### BaAgRhAs2 (I-4m2): finding the biaxial strain in the (001) plane that gives a chosen in-plane stress

At what biaxial strain in the (001) plane does the in-plane stress of BaAgRhAs2 (I-4m2) reach -0.84 GPa, within 0.20 GPa? Calculations with SevenNet-l3i5 in SevenNet 0.13.0 answer this question. The available runs are limited to -3, -1.5, +1.5 and +3 %.

We begin at +3 %. The result is 1.26 GPa. The value so far is too high. It is known that more stretching needs more tensile stress. The next setting is therefore +1.5 %, on the side this points to. It gives 0.62 GPa.

The last two runs define a straight line. It meets the target at roughly -1.9 %, so the next run is at -1.5 %. The value is -0.81 GPa. The tolerance is satisfied. The search therefore ends.